# Exercise: searching crystals of space group R3m for a wanted band gap

Exercise: which of 16 crystals of space group R3m has a band gap of 0.832 eV, within 0.050 eV? The band gap is calculated with LDA (VWN) in FLEUR MaX-R8.1, one candidate at a time. Structure relaxation was done earlier, with rev-vdW-DF2.

For every candidate we already know the mean atomic mass. The table gives it.

<table>
<tr><th>candidate</th><th>mean atomic mass (u)</th></tr>
<tr><td>GeSnBi2Te5</td><td>138.59</td></tr>
<tr><td>GeSnTeS</td><td>87.75</td></tr>
<tr><td>HgSnS2</td><td>95.86</td></tr>
<tr><td>AgBiNCl</td><td>91.58</td></tr>
<tr><td>AuBiNCl</td><td>113.85</td></tr>
<tr><td>MoSe2</td><td>84.63</td></tr>
<tr><td>BePbTeS</td><td>93.97</td></tr>
<tr><td>GaGe2BiTe5</td><td>118.00</td></tr>
<tr><td>PtSiSnC</td><td>88.47</td></tr>
<tr><td>Ga2PBr</td><td>62.58</td></tr>
<tr><td>MgPbS2</td><td>73.91</td></tr>
<tr><td>GeSb2Se4</td><td>90.29</td></tr>
<tr><td>MoTe2</td><td>117.05</td></tr>
<tr><td>ScInGe2Sb2Te8</td><td>112.10</td></tr>
<tr><td>GeSb2Te3Se</td><td>111.13</td></tr>
<tr><td>MoS2</td><td>53.36</td></tr>
</table>

Earlier results for crystals of space group R3m show that those with a higher mean atomic mass mostly have a smaller band gap. We use this to choose the next candidate.

First we calculate MoTe2. This gives 0.738 eV.

We are too low. A crystal with a lower mean atomic mass should help. ScInGe2Sb2Te8 has 112.10 u and gives 0.000 eV.

The value for ScInGe2Sb2Te8 went away from the target. The mean atomic mass is clearly not the only factor. The search continues. We are too low. A crystal with a lower mean atomic mass should help. Ga2PBr has 62.58 u and gives 1.191 eV.

Draw a straight line through the last two points. It meets the target near a mean atomic mass of 77.51 u. The closest remaining candidate is MgPbS2 (73.91 u). The result is 1.131 eV.

This is too high. So we pick a crystal with a higher mean atomic mass: GeSb2Se4, with 90.29 u. It gives 0.215 eV.

By a linear estimate, the target needs a mean atomic mass of about 79.26 u. The nearest crystal left is MoSe2, with 84.63 u. Its value is 0.828 eV.

This crystal is the one we were looking for.